# Which share of Sb replaced by As gives Al5InSb6 (Pm) the bulk modulus we want

You want to know what share of Sb replaced by As brings the bulk modulus of Al5InSb6 (Pm) to 65.5 GPa, give or take 0.7 GPa. I find out with PET-MAD-S 1.6 in UPET. Keep in mind that the setup allows 16.7, 66.7, 83.3 and 100 % and nothing else.

Starting at 16.7 %, I get a value of 51.6 GPa. A value below the target came from the very first run, which used an extreme setting. Only the settings on the opposite side are left, and 83.3 % is tried next, giving 61.5 GPa. The step helps but falls short, so 100 % is next. It gives 65.4 GPa. This meets the target 65.5 GPa within the tolerance, so no further runs are needed.